# Matching a wanted bulk modulus across crystals that contain strontium

The question here is which of 10 crystals that contain strontium has a bulk modulus of 58.0 GPa, within 5.0 GPa. The bulk modulus is calculated for one candidate at a time with PBE in the unnamed code. Each candidate's mean nearest-neighbour distance has been calculated before, and the table below summarizes these results.

| candidate | structure | mean nearest-neighbour distance (Å) |
|---|---|---|
| SrHgPI | Pmm2 | 2.86 |
| BaSrCd4Sb4 | P2/m | 3.02 |
| BaSr2MgGe2O8 | P-3m1 | 1.95 |
| SrRuO3 | cubic perovskite | 2.15 |
| Sr2TiNbO6 | P4/mmm | 2.15 |
| Sr2NbBiO6 | Amm2 | 2.04 |
| Sr6GaN5 | P6_3/mcm | 2.37 |
| Sr4Sn2BiSbP4 | I4mm | 2.69 |
| SrCaNCl | R3m | 2.64 |
| SrCaHf2O6 | Pmm2 | 2.14 |

Earlier results for crystals that contain strontium indicate that a larger mean nearest-neighbour distance mostly goes with a lower bulk modulus, and the workflow uses this to choose among the candidates.

1. Starting the search, SrRuO3 is calculated first and gives 163.8 GPa.
2. With the last result too high, SrHgPI is chosen next for its larger mean nearest-neighbour distance of 2.86 Å. Its calculation gives 21.5 GPa.
3. Following a straight line through the previous two results, the target should lie at a mean nearest-neighbour distance near 2.68 Å. Of the crystals not yet calculated, Sr4Sn2BiSbP4 (2.69 Å) is closest, giving 42.3 GPa.
4. Drawing a straight line through the two most recent results places the target near a mean nearest-neighbour distance of 2.56 Å. The nearest remaining crystal is SrCaNCl, at 2.64 Å, which yields 52.3 GPa.
5. The result falls short of the target, so the search moves to Sr6GaN5, whose mean nearest-neighbour distance of 2.37 Å is smaller. It gives 60.2 GPa.

This crystal satisfies the target within the tolerance, which ends the search after five runs.